### The biaxial strain in the (001) plane at which PtMo3 (Pm-3n) reaches a target strain normal to the plane

This entry records a search for the biaxial strain in the (001) plane that brings the strain normal to the plane of PtMo3 (Pm-3n) to 0.897 %, with a tolerance of 0.200 %. Each run uses MACE-MPA-0 in MACE 0.3.16. The settings open to calculation are limited to -2, -1, +1 and +2 %.

At -2 %, the first calculation gives 2.062 %. At this stage the result is too high. It is known that a crystal that is stretched in a plane usually gets thinner across it, so the search moved to +1 %, which gave -0.908 %. A straight line through the last two runs reaches the target at about -0.8 %. The nearest available setting is -1 %, which gives 0.996 %. This lies within the tolerance, so the search ends here.